Our target is a volume per atom of 12.223 Å³ for ZrO2 (P2_1/c), within 0.040 Å³, and the setting to vary is the biaxial strain in the (001) plane. Each run is a PBE calculation in VASP 6.6.1. The choice is limited, as the calculations can be carried out only at -3, -1.5, 0, +1.5 and +3 %.

Starting at -3 %, we obtain 11.654 Å³. At this point the value is too low. It is well established that stretching a crystal usually gives it more volume, so 0 % is the sensible next step. It gives 12.034 Å³. On a straight line through the last two points, the target falls at about +1.5 %. The closest setting we can use is +1.5 %, and it yields 12.234 Å³. Close enough to the target of 12.223 Å³, that result ends the search.

The full sequence of calculations, as described above, is set out in the table below.

<table>
<tr><th>strain (%)</th><th>volume per atom (Å³)</th></tr>
<tr><td>-3</td><td>11.654</td></tr>
<tr><td>0</td><td>12.034</td></tr>
<tr><td>1.5</td><td>12.234</td></tr>
</table>